We search for the biaxial strain in the (001) plane that brings the Fermi velocity of Ag (fcc) to 14.782 ×10⁵ m/s, with a tolerance of 0.005 ×10⁵ m/s. Each run uses r2SCAN in the unnamed plane-wave code. The choice of settings is limited to -1.5, -0.75, 0, +0.75 and +1.5 %.

Starting at 0 % gives 14.733 ×10⁵ m/s. Since the value is too low and the direction is unknown, we try -0.75 %. This gives 14.751 ×10⁵ m/s.

A straight line through the last two runs reaches the target at about -2.04 %. The nearest available setting is -1.5 %, which gives 14.780 ×10⁵ m/s. The result lies within the tolerance, and the target of 14.782 ×10⁵ m/s is met after three runs.